The question is which share of Ag replaced by Li brings the lattice parameter c of Ag2PtH2 (Immm) to 2.9480 Å, within 0.0080 Å. Runs with LDA in SIESTA are used to find it. The search is restricted to 0, 25, 50 and 100 %, since runs are possible at these settings alone.

At 100 %, the result is 3.0359 Å. The first run was made at an extreme setting. Its result was too high. This left only the settings on one side as candidates. The next choice was 25 %, which gave 2.8918 Å. A straight line through the last two runs reaches the target at about 54 %. The nearest available setting is 50 %, which gives 2.9457 Å. With this result, the target of 2.9480 Å is met within the tolerance. The search is complete.